The target is a volume per atom of 12.508 Å³ for CoCu6Pt (P-6m2), with an accepted deviation of 0.020 Å³. The required biaxial strain in the (0001) plane is found from a series of MACE-MPA-0 calculations in MACE 0.3.16. Runs are possible at the following settings only: -1.5, -0.75, 0, +0.75 and +1.5 %.

A first calculation at 0 % yields 12.464 Å³. Because stretching a crystal usually gives it more volume and the current value is too low, +0.75 % is chosen for the next run. It yields 12.586 Å³. Neither 0 % nor +0.75 % gives a result within the tolerance, although the target of 12.508 Å³ lies between their results and no setting exists between them. The nearest result is 12.464 Å³, obtained for 0 %. By straight-line interpolation, the target would be reached at about +0.27 %.